Which of 15 crystals of three elements has a mean nearest-neighbour distance of 2.870 Å, within 0.020 Å? The mean nearest-neighbour distance is calculated with r2SCAN in the unnamed code, one candidate at a time. Already known for all candidates is the mean atomic mass, listed here:

| candidate | mean atomic mass (u) |
|---|---|
| GaIn2As3 (I-4m2) | 87.4 |
| InAuSn (half-Heusler) | 143.5 |
| NbPbS2 (P6_3/mmc) | 91.1 |
| BaPdS3 (P6_3/mmc) | 68.0 |
| LaAsO4 (I4_1/amd) | 46.3 |
| ScPS2 (C2/c) | 35.0 |
| TaNb2P3 (P2/m) | 76.6 |
| In2AsP (I-42d) | 83.9 |
| Li2MgAg (P4/mmm) | 36.5 |
| AlCu5Hg2 (I4/mmm) | 93.2 |
| LiGePb (P6_3/mmc) | 95.6 |
| Sn5SbAs6 (Cm) | 97.1 |
| SrTiN2 (P-6m2) | 40.9 |
| Nb2CuIr (Pmm2) | 110.4 |
| Ru2SiGe (P4/mmm) | 75.7 |

The choice is guided by earlier results. For crystals of three elements, a higher mean atomic mass mostly means a larger mean nearest-neighbour distance.

The search begins with BaPdS3. The result is 2.588 Å. This is too low. The next candidate should have a higher mean atomic mass. Sn5SbAs6, at 97.1 u, gives 2.659 Å. Below target. We move to a higher mean atomic mass and calculate Nb2CuIr, at 110.4 u. This gives 2.733 Å. Drawing a straight line through the last two points gives a mean atomic mass near 135.0 u. InAuSn, at 143.5 u, is the nearest remaining choice. It yields 2.873 Å. Its result lies within the tolerance of the target value, 2.870 Å. This crystal is the one sought.